**Finding the pressure that gives ZrHfSnO6 (P3m1) a chosen minimum direct gap**

We want to know at which pressure the minimum direct gap of ZrHfSnO6 (P3m1) reaches 3.01 eV, within 0.01 eV. We answer this with PBEsol calculations in GPAW 26.7.0. The atomic positions and cell shapes had already been relaxed with PBE, not with the method used for these calculations. Runs are available at 0, 5, 10 and 15 GPa and at no other settings.

A first calculation at 0 GPa returns 2.93 eV.
With the starting setting at the edge of what is available and its result below the target, the search can only proceed in one direction. It moves to 10 GPa, where the calculation returns 3.09 eV.
From the last two results, a linear estimate places the target at roughly 5.0 GPa. The run at 5 GPa, the nearest available setting, yields 3.01 eV.
The result is close enough to the target of 3.01 eV, and no further runs are needed.